### Candidates from crystals of space group C2/m that contain sulfur for a given density of states near the Fermi level

Using VASP 6.6.1 with r2SCAN, candidates among 11 crystals of space group C2/m that contain sulfur are calculated one by one until one has a density of states near the Fermi level of 0.335 states/eV per atom, within 0.020 states/eV per atom.

From previous calculations, the volume per atom of each candidate is listed below.

| candidate | volume per atom (Å³) |
|---|---|
| S | 19.7 |
| Hg4SeS3 | 21.8 |
| Ni3S4 | 14.3 |
| Zn4Te2SeS | 20.5 |
| TiMo2S4 | 16.5 |
| Hg4Te2SeS | 25.4 |
| WCS | 11.9 |
| Ag2SnPbS4 | 21.1 |
| Nb2S5 | 29.9 |
| LiZr2S4 | 20.5 |
| Cd4Te2SeS | 24.9 |

For crystals of space group C2/m that contain sulfur, earlier results link a larger volume per atom with a lower density of states near the Fermi level in most cases. Candidates are picked with this in mind. First candidate: Ni3S4, with a density of states near the Fermi level of 0.582 states/eV per atom. The result is above target. Next comes Ag2SnPbS4, whose volume per atom is larger at 21.1 Å³, and it gives 0.193 states/eV per atom. On a linear estimate, the required volume per atom is about 18.6 Å³. The nearest remaining crystal, S with 19.7 Å³, gives 0.354 states/eV per atom. This crystal fits the target, and the search ends after three runs.